The question here is which biaxial strain in the (100) plane gives Ta2O5 (Cmmm) a density of 7.648 g/cm³, within 0.007 g/cm³. It is answered by a series of r2SCAN+rVV10 calculations in VASP. Calculations are available only at the settings -0.5, 0, +0.5 and +1 %.

The initial run is made at 0 % and gives 7.594 g/cm³. It is established that stretching a crystal usually lowers its density. Since the value so far is too low, the search moved to -0.5 %, where the calculation gave 7.644 g/cm³. This is close enough to the target of 7.648 g/cm³, and the search stops.